The aim here is to find the biaxial strain in the (001) plane at which the density of Cu3Ag3Bi2 (Pmm2) reaches 10.511 g/cm³ within 0.002 g/cm³, using PET-MAD-S 1.6 calculations in UPET. Runs are available at -3, -1.5, 0, +1.5 and +3 % and at no other settings, which means the setting in question can only be one of these.

A first calculation at 0 % yields 10.459 g/cm³. It is known that stretching a crystal usually lowers its density. With the current value too low, this pointed the search toward -1.5 %, and the run there gave 10.510 g/cm³. This lies within the tolerance, so the search ends here after two runs.